Which biaxial strain in the (001) plane brings the minimum direct gap of MgSiO3 (C2/c) to 4.66 eV? We accept anything within 0.01 eV. To find out, we run PW91 in VASP. There are runs at -3, -1.5, 0, +1.5 and +3 %. Those are the only settings we can use.

The first run is at 0 %. It gives 4.77 eV. The value is above the target. We do not yet know the direction, so the next run is at +3 %. That gives 4.66 eV. The target of 4.66 eV is met. The setting is +3 %, with 4.66 eV.